The question addressed here is at which thickness of a film with (10-10) faces the mean nearest-neighbour distance of KAgBr2 (P-3m1) reaches 2.985 Å, within 0.002 Å, and it is answered by PW91 calculations in SIESTA 5.4.2. Calculations are available only at 3.7, 7.3, 11 and 14.7 Å, so the answer can be given only in terms of these settings.

The first setting tried is 11 Å, which gives 2.981 Å.
This is too low, and a single run does not show in which direction the setting should move, so a second run is made at 3.7 Å, giving 2.938 Å.
The last step went the wrong way, so the next run is made on the other side, at 14.7 Å, giving 2.985 Å.
This falls within the tolerance around the target of 2.985 Å, so the search closes after three runs.